## Adjusting biaxial strain in the (10-10) plane to set the density of Zn5Te3Se2 (R3m)

This search determines the biaxial strain in the (10-10) plane that brings the density of Zn5Te3Se2 (R3m) to 5.651 g/cm³, within 0.010 g/cm³. Calculations use Stillinger-Weber and are performed in LAMMPS. Runs are available only at the following settings: -2, -1, 0, +1 and +2 %.

First run: setting 0 %, result 5.523 g/cm³.
Because stretching a crystal usually lowers its density, and the value obtained so far is too low, the search moves to -1 %. This run gives 5.587 g/cm³.
A straight line through the last two runs reaches the target at about -2.0 %. The nearest available setting is -2 %, which gives 5.650 g/cm³.
This is within the tolerance, and the search ends.